To find the biaxial strain in the (001) plane at which MgF2 (rutile) attains a density of 2.91 g/cm³, within 0.01 g/cm³, we performed a series of PBE calculations with CP2K. Since runs are possible only at -1.6, -0.8, 0, +0.8 and +1.6 %, the answer is restricted to these values.

An initial calculation at 0 % yields 2.95 g/cm³.

It is known that stretching a crystal usually lowers its density. As the current result was too high, this pointed to +0.8 % as the next setting, and the run there gave 2.92 g/cm³. The result is thus within the tolerance, and the search concluded after two runs in total.